Out of 11 crystals of three elements, I want one whose mean nearest-neighbour distance comes to 2.4806 Å within 0.0400 Å. The calculations use PBEsol in VASP 6.6.1, and I do them for one candidate at a time. The table below gives the known mean atomic mass of each candidate.

```
candidate                  mean atomic mass (u)
Mn2Re2O7 (Fd-3m)                          54.03
InAgSi (I4mm)                             83.59
CdPbTe2 (Cm)                             143.70
Ti3TaN4 (Pmm2)                            47.57
RbAuS (Cmcm)                             104.83
SrCd2Si2 (I4/mmm)                         73.72
La3LuO6 (P3m1)                            68.77
Ge2SnTe3 (Immm)                          107.80
TiGeO3 (cubic perovskite)                 33.70
Cd4Se3S (Pm-3m)                           89.83
MnCdBi2 (P4/nmm)                         146.33
```

Among crystals of three elements, a higher mean atomic mass has mostly gone with a larger mean nearest-neighbour distance in earlier results, so I chose the next candidate on that basis.

I began with La3LuO6. Its mean nearest-neighbour distance comes out as 2.3383 Å.

Below the target, so next comes InAgSi, whose mean atomic mass is higher at 83.59 u. It gives 2.8371 Å.

A straight line through the last two points gives a target mean atomic mass of roughly 73.00 u. Among those left, SrCd2Si2 is closest at 73.72 u, and its result is 2.7104 Å.

After three runs, I have no candidate to propose. The results and the rule I followed point to a mean atomic mass between 68.77 u and 73.72 u for the wanted crystal, yet every untried candidate lies outside that range. Of the crystals computed, La3LuO6 came closest, with 2.3383 Å.